## Finding the pressure at which WSe2 (R3m) reaches a target volume per atom

At what pressure is the volume per atom of WSe2 (R3m) equal to 18.09 Å³, within 0.04 Å³? We answer with GFN1-xTB runs in tblite. The search is restricted to 0, 1, 2 and 3 GPa, since no other settings can be run.

We begin at 0 GPa and obtain 18.75 Å³. The value is too high. We know that pressure lowers the volume per atom, so 1 GPa is the setting to try, and it yields 18.40 Å³.

A straight line through the last two runs reaches the target at about 1.9 GPa. The nearest available setting is 2 GPa, which gives 18.11 Å³. Close enough to 18.09 Å³, within the tolerance. Done.